Which of 14 crystals that contain tin has a density of 6.68 g/cm³, within 0.20 g/cm³? We answer this by calculating candidates one by one with PBE in GPAW.

We already know the mean atomic mass of every candidate, as the table below shows.

```
candidate,structure,mean atomic mass (u)
SiGeSn2,C2/m,84.5
SiSn3O8,C2/m,42.7
CuSn,R-3m,91.1
Sn4Se3S,Pm-3m,93.0
LiSn2C4,Amm2,41.8
InAgSn,Cm,113.8
Si6Ge2SnC3,Cm,39.0
Si3Ge4Sn2C,P3m1,62.4
Ba2Sn,Pnma,131.1
Sn4Te3S5,R3m,84.8
Si3Ge3SnC,Cm,54.1
MnGeSn,P4/nmm,82.1
Si5SnC2,Cm,35.4
TlSnF3,cubic perovskite,76.0
```

In earlier results for crystals that contain tin, the mean atomic mass and the density mostly rise together, those with a higher mean atomic mass having a higher density. We follow this trend in choosing.

The first candidate is Si5SnC2, and its density comes out as 3.53 g/cm³. Since the result is too low, we move to InAgSn, whose mean atomic mass of 113.8 u is higher. Its result is 7.93 g/cm³. Joining the two most recent results by a straight line, the target should lie at a mean atomic mass of roughly 91.5 u. We therefore try CuSn (91.1 u) and obtain 7.87 g/cm³. The result is too high. Following the rule of thumb, we pick Si3Ge4Sn2C, which has a lower mean atomic mass of 62.4 u, and obtain 4.62 g/cm³. From a linear estimate based on the last two candidates, a mean atomic mass of about 80.6 u should meet the target. The nearest remaining crystal is MnGeSn, with 82.1 u, and its result is 7.24 g/cm³. The last two results, taken along a straight line, point to a mean atomic mass of about 77.9 u. Among those left, TlSnF3 with 76.0 u is nearest, and it gives 6.06 g/cm³. A search of this kind can end without a result, and this one did. The rule that steered the search, together with the values already obtained, places the wanted mean atomic mass between 76.0 u and 82.1 u. None of the remaining candidates lies in that interval, and the closest result, 7.24 g/cm³, belonged to MnGeSn.